Which of the sulfur-doped crystals has the wanted gap between filled and empty levels

The aim is to find, among 10 sulfur-doped crystals, one with a gap between filled and empty levels of 5.4 eV, within 0.2 eV. Candidates are calculated one at a time with HISS in the unnamed code. For the candidates, earlier calculations provide the change in volume per atom listed here.

```
candidate  crystal structure                     defect  change in volume (%)
InAgSe2                I-42d  S-doped, cell of 40 atoms                  -0.6
BaWO4                 I4_1/a  S-doped, cell of 24 atoms                   5.0
GaAgO2                Pna2_1  S-doped, cell of 32 atoms                   2.9
ZnGeO3                  Pnma  S-doped, cell of 40 atoms                   3.7
ZnAl2O4               spinel  S-doped, cell of 28 atoms                   4.7
Sr3V2O8                 R-3m  S-doped, cell of 52 atoms                   2.9
PbO2                    Pa-3  S-doped, cell of 48 atoms                   2.1
MgSe             zinc blende  S-doped, cell of 54 atoms                  -0.6
Mg2BiAsO6               Cmcm  S-doped, cell of 40 atoms                   3.6
Cu3PSe4               Pmn2_1  S-doped, cell of 32 atoms                  -1.0
```

For sulfur-doped crystals, earlier results indicate that the gap between filled and empty levels is mostly larger where the change in volume per atom is larger, which informs the choice of candidate.

1. The search begins with S-doped Mg2BiAsO6, which gives 4.7 eV.
2. S-doped BaWO4 follows, as its change in volume per atom of 5.0 % is larger and the last result was too low. The result is 5.3 eV.

With the target of 5.4 eV met within the tolerance, this crystal is the one that was looked for.